We ask at which biaxial strain in the (010) plane the strain normal to the plane of LiTl2Bi3Se6 (C2/m) reaches −1.1 %, within 0.1 %. We answer this with PET-OMat-S calculations in UPET 0.3.1. Calculations are available only at -1.5, -0.75, +0.75 and +1.5 %.

The first run, at +0.75 %, gives −0.5 %.

The result to date is too high. The next step follows from the fact that a crystal that is stretched in a plane usually gets thinner across it. Setting +1.5 % gives −1.0 %.

With this result inside the tolerance, the search stops.